To find out which biaxial strain in the (0001) plane gives ZnBeTeSe (P3m1) a phonon-limited hole mobility at 300 K in the strained plane of 307.50 cm²/(V s), within 2.00 cm²/(V s), we carry out a series of PBEsol calculations in Quantum ESPRESSO. The mobility also draws on other calculations: HSE06 bands from VASP, and GGA electron–phonon couplings from Quantum ESPRESSO. Calculations are available only at the following settings: -1.5, -1, -0.5 and 0 %.

The first run, at 0 %, gives 277.75 cm²/(V s). The opening run was placed at the edge of the range of settings. Its result fell short of the target, which leaves only the settings on one side to explore. Moving to -0.5 % gives 291.14 cm²/(V s). From a linear estimate based on the last two runs, the target should be reached near -1.11 %. The closest setting we can use is -1 %, and it yields 306.30 cm²/(V s). That is close enough to the target of 307.50 cm²/(V s), and the search stops.

It is useful to see these runs side by side, so the table below repeats each of them in the order in which it was made.

```
strain (%),phonon-limited hole mobility at 300 K in the strained plane (cm²/(V s))
0,277.75
-0.5,291.14
-1,306.30
```